Tuning the transverse strain of Mo (bcc) by strain along [001] under uniaxial stress

The task is to locate the strain along [001] under uniaxial stress at which Mo (bcc) reaches a transverse strain of -0.549 %, with a tolerance of 0.060 %. Calculations were done with r2SCAN in GPAW 26.7.0. Only the following settings can be checked: -2.4, -1.2, +1.2 and +2.4 %.

Run 1 was made at +1.2 % and gave -0.275 %.
At this stage the value is too high. Given that a crystal that is stretched in one direction usually shrinks across it, +2.4 % is the setting to try. It returns -0.546 %.
The result meets the target (-0.549 %) within tolerance. Search complete.